You wanted to know what share of I replaced by H brings the Poisson's ratio of NaI (rock salt) to 0.2733, give or take 0.0040. I ran PBEsol calculations in VASP to find out. The set-up only allows runs at 0, 25, 50, 75 and 100 %, so I can't check any intermediate values.

A first calculation at 75 % came out at 0.2308. That is below the target. To see which way the value moves, a second run was needed, and at 50 % it gave 0.2531. Going by a straight line through the two most recent runs, the target should lie near 27 %. I used the nearest available setting, 25 %, which gave 0.2624. The change was in the right direction, only too small. The next run, further on at 0 %, gave 0.2734. That falls within the tolerance, so no further runs were needed.